## Finding the biaxial strain in the (10-10) plane that gives MoN (NiAs type) the wanted mean nearest-neighbour distance

We want the biaxial strain in the (10-10) plane at which MoN (NiAs type) has a mean nearest-neighbour distance of 2.1633 Å, within 0.0010 Å. The calculations for this are done with PET-OMat-S in UPET 0.3.1. One practical point before we go on: calculations can be done only at -2.4, -1.6, -0.8 and 0 %.

We start at 0 % and get 2.1789 Å. Our result is too high, so we need to move the setting. We know that stretching a crystal usually moves its atoms apart. That points us to -1.6 %, which gives 2.1627 Å. That is close enough to the target of 2.1633 Å, so the search stops here after two runs. Interpolating between the runs, the value would be exactly 2.1633 Å at about -1.541 %.